Reaching a target minimum optical phonon frequency in VCoSi (half-Heusler) by adjusting the strain along [001] under uniaxial stress

For VCoSi (half-Heusler), the aim is a minimum optical phonon frequency of 289 cm⁻¹, within 1 cm⁻¹. The strain along [001] under uniaxial stress is varied, and each setting is calculated with PBE in GPAW. The accessible settings are limited to 0, +1, +2 and +3 %.

The first setting tried is 0 %. It gives 297 cm⁻¹. The first run used an extreme setting, and its value was too high. Only settings on one side therefore remain. The next run uses +1 %. It gives 288 cm⁻¹. At +1 %, the value of 288 cm⁻¹ lies close enough to 289 cm⁻¹. The search is complete after two runs. The exact target of 289 cm⁻¹ would correspond to about +0.89 %, by interpolation between the runs.